Sought: the biaxial strain in the (0001) plane at which the electronic permittivity of WS2 (P6_3/mmc) reaches 11.676, within 0.020. This is answered by calculations with PBE+D3(BJ) in VASP. The available settings are limited to -2, -1, 0, +1 and +2 %.

The search begins at -2 %, which gives 11.525. The result from the first run, made at one end of the settings, is too low. The search is thus confined to one side, and 0 % follows. The value obtained is 11.609. A straight line through the last two runs reaches the target at about +1.6 %. The nearest available setting, +2 %, gives 11.865. The target lies between the results at 0 % and +2 %. Next, +1 % is run, between the two, giving 11.716. A target of 11.676 falls between the results of the adjacent settings 0 % and +1 %. Both miss the tolerance. The best available is +1 %, at 11.716. The target is reached at about +0.6 % on a straight line between the two results.